The task is to find, among 9 crystals that contain sulfur, one with a net spin moment per atom of 0.17 μB within 0.01 μB. The net spin moment per atom is calculated with LDA in SIESTA, candidate by candidate. Relaxation of the structures was done earlier, with PBE+D3(BJ).

Known density of states near the Fermi level of the candidates, from earlier calculations:

| candidate | structure | DOS within 0.2 eV of the Fermi level (states/eV per atom) |
|---|---|---|
| ZrVSe3S | P3m1 | 0.385 |
| VMoTeS3 | P3m1 | 0.493 |
| VSnTe2S2 | P-6m2 | 0.434 |
| VWS4 | P-6m2 | 0.504 |
| TaReSeS3 | P3m1 | 0.734 |
| VSnSe2S2 | P-6m2 | 0.401 |
| VSnS4 | P-6m2 | 0.630 |
| TaVS4 | P-6m2 | 0.723 |
| VSnSe2S2 | Pm | 0.503 |

Among crystals that contain sulfur, a higher density of states near the Fermi level has mostly gone with a smaller net spin moment per atom in earlier results, and the choice follows this.

The first candidate is VSnSe2S2 (Pm), with a net spin moment per atom of 0.09 μB. This is too low, so next is a crystal with a lower density of states near the Fermi level: ZrVSe3S, with 0.385 states/eV per atom. It gives 0.17 μB. This is the crystal that was looked for, and the search ends.